The question is at which biaxial strain in the (001) plane the volume per atom of YTaO4 (I-4m2) reaches 14.74 Å³, within 0.02 Å³. Calculations with PBEsol in GPAW answer it. Calculations are available only at 0, +0.8, +1.6 and +2.4 %, so the answer must be chosen from these settings.

A first calculation at 0 % yields 14.55 Å³. It is known that stretching a crystal usually gives it more volume. The present value is too low, so the search moves to +0.8 % and obtains 14.65 Å³. A linear estimate from the last two results puts the target at about +1.52 %, so the run is made at +1.6 %, the closest setting available, and gives 14.75 Å³. This agrees with the target of 14.74 Å³ within the tolerance, so the search ends after three runs.